The question is at which biaxial strain in the (0001) plane the density of SiSn (P6_3mc) reaches 4.602 g/cm³, within 0.005 g/cm³, and PBEsol calculations in VASP are used to find it. The calculations can only be done at -1.5, -1, -0.5 and 0 %, not at values in between.

The search begins at 0 %, which gives 4.530 g/cm³. At this point the result is too low. We know that stretching a crystal usually lowers its density, so the search moves to -0.5 %, and that run gives 4.565 g/cm³. Following a linear estimate based on the last two runs, the target lies near -1.03 %. The nearest available choice, -1 %, gives 4.601 g/cm³. That meets the target within the tolerance, so we can stop here.